**A search of crystals that contain gallium for a given minimum direct gap**

Target: a minimum direct gap of 1.647 eV, within 0.050 eV, among 12 crystals that contain gallium. Method: PBE+D4 in CP2K 2026.2, one candidate per run. The geometries come from a prior relaxation with PBE+D3(BJ), a method other than the one used for the properties.

Known values of the mean atomic mass for the candidates are as follows.

<table>
<tr><th>candidate</th><th>structure</th><th>mean atomic mass (u)</th></tr>
<tr><td>GaBiCS</td><td>R3m</td><td>80.7</td></tr>
<tr><td>GaIn3Se3S</td><td>Pm</td><td>85.4</td></tr>
<tr><td>GaIn3Se4</td><td>Cm</td><td>91.3</td></tr>
<tr><td>GaSe</td><td>P6_3/mmc</td><td>74.3</td></tr>
<tr><td>GaIn3Se3S</td><td>P3m1</td><td>85.4</td></tr>
<tr><td>GaAlN2</td><td>Amm2</td><td>31.2</td></tr>
<tr><td>GaInSeS</td><td>R3m</td><td>73.9</td></tr>
<tr><td>Ga4TeSe3</td><td>P3m1</td><td>80.4</td></tr>
<tr><td>GaTe</td><td>C2/m</td><td>98.7</td></tr>
<tr><td>GaS</td><td>P6_3mc</td><td>50.9</td></tr>
<tr><td>Ga2TeSe</td><td>P3m1</td><td>86.5</td></tr>
<tr><td>Ga4TeSe2S</td><td>P2/m</td><td>74.6</td></tr>
</table>

Earlier results for crystals that contain gallium show that those with a higher mean atomic mass mostly have a smaller minimum direct gap. This guides the choice of the next candidate.

We start with GaInSeS. Its minimum direct gap comes out as 0.558 eV.

The value is too low, so the search turns to a lower mean atomic mass: GaAlN2, at 31.2 u, gives 1.609 eV.

This value satisfies the tolerance, and the search among the crystals stops with this one.